Finding the pressure that gives TaVN2 (P-6m2) a chosen density

Using PBEsol in Quantum ESPRESSO, we vary the pressure for TaVN2 (P-6m2) until its density comes to 11.37 g/cm³, within 0.02 g/cm³. Only the settings 0, 3, 6 and 12 GPa are available for runs.

The search begins with a run at 0 GPa, which gives 11.28 g/cm³.

The value so far is too low. Since pressure raises the density, the next run uses 6 GPa, which gives 11.47 g/cm³.

From the last two runs, a linear estimate places the target at about 2.8 GPa. At 3 GPa, the nearest available setting, we obtain 11.37 g/cm³.

This result is close enough to 11.37 g/cm³, so we stop here.